**Which of the crystals that contain niobium has the wanted density?**

In this part we want to find which of 13 crystals that contain niobium has a density of 11.414 g/cm³, within 0.200 g/cm³. The density is calculated for one candidate at a time with PET-OMat-S in UPET 0.3.1.

We already have the mean atomic mass for all candidates. It is given in the following table.

| candidate | structure | mean atomic mass (u) |
|---|---|---|
| NbWMo2 | Cmmm | 117.16 |
| Nb6CoRh | Pm-3 | 89.91 |
| TaNb3C4 | Cmmm | 63.46 |
| TiNbAl2Rh4 | Pmm2 | 75.80 |
| NbPt | Pmma | 143.99 |
| NbMoSi4 | Cmmm | 50.20 |
| Zr2NbNiSi4 | Pm | 55.80 |
| NbV2W | Heusler | 94.66 |
| Nb3Zn4W3 | Amm2 | 109.18 |
| NbMoN2 | P6_3/mmc | 54.22 |
| ZrNb4N5 | C2/m | 53.29 |
| NbWCN | P3m1 | 75.69 |
| Hf2Nb | P-3m1 | 149.96 |

For crystals that contain niobium, a higher mean atomic mass usually goes along with a higher density, based on earlier results. This helped us choose the next candidate. The first candidate is NbMoN2, and its density comes out as 8.520 g/cm³. The result is too low. NbV2W, with a mean atomic mass of 94.66 u, is a candidate with a higher mean atomic mass, and it gives 10.308 g/cm³. Following a straight line through the last two points, the target should be at a mean atomic mass of roughly 119.67 u. NbWMo2 (117.16 u) is the closest remaining candidate, and it gives 11.828 g/cm³. Drawing a straight line through the two latest results, we expect the target near a mean atomic mass of 111.03 u. The closest remaining candidate is Nb3Zn4W3 at 109.18 u, which gives 11.419 g/cm³. This matches 11.414 g/cm³ within the tolerance, so the search is over.